We look for a minimum direct gap of 0.91 eV, to within 0.05 eV, among 10 sheets that contain selenium, calculating the candidates one by one with r2SCAN+D3(BJ) in VASP. Before starting, we gather the mean nearest-neighbour distances of the candidates from earlier calculations, as shown in the table below.

| candidate | form | mean nearest-neighbour distance (Å) |
|---|---|---|
| TeSeO6 | single layer | 1.834 |
| Ga2TeSe | turned 180°, Se over a hollow | 2.497 |
| Mo4Se5S3 | 2 layers | 2.452 |
| W3SeS5 | single layer | 2.418 |
| Mo4Te2SeS5 | 2 layers | 2.461 |
| GaInTeSe | 2 layers | 2.634 |
| W2MoSe3S3 | 2 layers | 2.441 |
| ZrHfSe3S | 2 layers | 2.608 |
| ZrHf2Se6 | 2 layers | 2.666 |
| GeSnSe3S | 2 layers | 2.541 |

Among sheets that contain selenium, a larger mean nearest-neighbour distance has mostly gone together with a smaller minimum direct gap in earlier results. This helps us decide which candidate to try.

For the first candidate, W2MoSe3S3, the calculation gives 1.48 eV. Too high, so we move to a larger mean nearest-neighbour distance and try ZrHfSe3S (2.608 Å). Its result is 0.88 eV. The value agrees with the target within the tolerance, and the search is complete after two runs.